This entry documents a search for the strain along [001] under uniaxial stress at which Rh2IrSn (I4/mmm) attains a density of 13.80 g/cm³ (tolerance 0.01 g/cm³), using r2SCAN in GPAW 26.7.0. The search is restricted to the computed settings, namely 0, +1.2, +2.4 and +3.6 %.

Starting at 0 %, the value obtained is 13.97 g/cm³.

As stretching a crystal usually lowers its density, and the value obtained so far was too high, the search continued with +1.2 %. The result was 13.91 g/cm³.

On a straight line through the last two results, the target lies at approximately +3.4 %. At +3.6 %, the closest available setting, the value is 13.80 g/cm³.

As the result falls within the tolerance, the search is complete.